Pressure as a control on the Fermi velocity of W (bcc)

Which pressure gives W (bcc) a Fermi velocity of 8.07 ×10⁵ m/s, within 0.01 ×10⁵ m/s, is the question here, and calculations with PBE in CP2K settle it. Only the settings 0, 2, 4 and 8 GPa enter the calculations, so the answer must come from among them.

The search starts at 4 GPa, where the result is 8.16 ×10⁵ m/s. This is too high, and a single run does not show which way to go, so a second run follows at 2 GPa. It gives 8.12 ×10⁵ m/s. Drawing a straight line through the two latest results puts the target near −0.5 GPa. At 0 GPa, the closest setting on offer, the result is 8.07 ×10⁵ m/s. The value now falls within the tolerance, which ends the search after three runs.